Screening of crystals that contain sulfur for a chosen value of the formation energy

Among 9 crystals that contain sulfur, I look for a formation energy of −0.6946 eV/atom within 0.0600 eV/atom. Each candidate is calculated in turn with r2SCAN in GPAW 26.7.0. The mean atomic mass is already known for every candidate and is listed below.

| candidate | structure | mean atomic mass (u) |
|---|---|---|
| HgPbS2 | R3m | 118 |
| Cs3CuS | P6_3/mmc | 99 |
| Mg3Zn3Te5S | P3m1 | 78 |
| MgCd2SeS2 | Imm2 | 65 |
| Cd2Ge2Te2SeS | Pmm2 | 92 |
| ZrS | NiAs type | 62 |
| Mg2SO | P4/mmm | 24 |
| BaPbS2 | P2_1/c | 102 |
| LiBiS2 | P4/mmm | 70 |

I guide the selection by a trend seen in earlier results for crystals that contain sulfur: a higher mean atomic mass mostly comes with a higher formation energy. For the first candidate, MgCd2SeS2, the calculation gives −1.0573 eV/atom. Too low. A crystal with a higher mean atomic mass comes next, namely Mg3Zn3Te5S at 78 u, which gives −0.8798 eV/atom. Drawing a straight line through the two most recent results, I place the target at a mean atomic mass of about 92 u. Among those left, Cd2Ge2Te2SeS (92 u) lies nearest and gives −0.3152 eV/atom. For a target of −0.6946 eV/atom, the results so far narrow the expected mean atomic mass to the interval from 78 u to 92 u. None of the untried candidates lies within this interval, and the search therefore ends without a hit. The best result, obtained for Mg3Zn3Te5S, was −0.8798 eV/atom.